The biaxial strain in the (0001) plane is sought at which InAlN2 (P3m1) has a minimum direct gap of 0.879 eV, to within 0.004 eV. The minimum direct gap is calculated with PBEsol+D3(BJ) using SIESTA 5.4.2. Prior to these calculations, the structures were relaxed with PBEsol. Runs can be performed at 0, +1.5, +3 and +4.5 %, and at no other setting.

At 0 %, the first run yields 0.757 eV. The first run used the extreme setting at one end of the available range, and its value was already too low. Only settings on one side of it could therefore raise the value, and the next run used +1.5 %, which gave 0.826 eV. A linear estimate based on the last two runs points to about +2.7 %, and the nearest available setting, +3 %, yields 0.870 eV. The result approached the target without reaching it. The next run, at +4.5 %, continues in that direction and gives 0.891 eV. Neither +3 % nor +4.5 % gives a result within the tolerance of the target value, although the target of 0.879 eV lies between their results and no setting lies between them. The best available result is 0.870 eV, at +3 %. By linear interpolation, the target would be reached near +3.6 %.